## Share of In replaced by Ga as a control on the lattice parameter a of Sc2AlIn3N6 (C2/m)

The study seeks the share of In replaced by Ga at which Sc2AlIn3N6 (C2/m) has a lattice parameter a of 5.4860 Å, within 0.0100 Å. We run LDA in VASP 6.6.1 to find it. Runs are available at 0, 33.3, 66.7 and 100 % and at no other setting.

Our first run uses 33.3 % and returns 5.4026 Å. This is too low, and one run does not show which way to go, so we try 100 % next. It gives 5.2325 Å. A straight line through the two latest points meets the target near 1 %. At 0 %, the closest available setting, we obtain 5.4900 Å. The value is close enough to the target, so the search concludes after three runs.